For Zr2Hf3N5 (C2/m), we want the biaxial strain in the (001) plane at which its density equals 10.52 g/cm³ within 0.04 g/cm³. Runs with PBE in VASP 6.6.1 settle this. Calculations were possible only at 0, +1.5, +3 and +4.5 %.

Starting with +3 %, we get 10.60 g/cm³.

The value so far is too high. Since stretching a crystal usually lowers its density, the next setting should lie on the side that corrects this, so we try +4.5 %, which gives 10.38 g/cm³.

Between the neighbouring settings +3 % and +4.5 %, the result passes from one side of 10.52 g/cm³ to the other, yet neither value is within the tolerance. We therefore keep +3 %, which gives 10.60 g/cm³. A straight line through the two results suggests that the target would be met at about +3.5 %.